# The thickness of a film with (100) faces that gives Li3PSe2S2 (P-42_1m) a chosen mean nearest-neighbour distance

For Li3PSe2S2 (P-42_1m), the mean nearest-neighbour distance depends on thickness of a film with (100) faces. The aim is a value of 2.259 Å, within 0.001 Å. The calculations are done with PBE in the unnamed code. The settings at which a calculation may be performed are restricted to 6.2, 9.2, 12.3 and 15.4 Å.

The first run is at 6.2 Å. It gives 2.243 Å.
The first value was too low. It came from a setting at the end of the range. Every other setting lies on the same side. We try 12.3 Å and get 2.266 Å.
The results at 6.2 Å and 12.3 Å bracket the target. A run at 9.2 Å lies in between. It gives 2.259 Å.
The value is close enough to the target. No further runs are needed.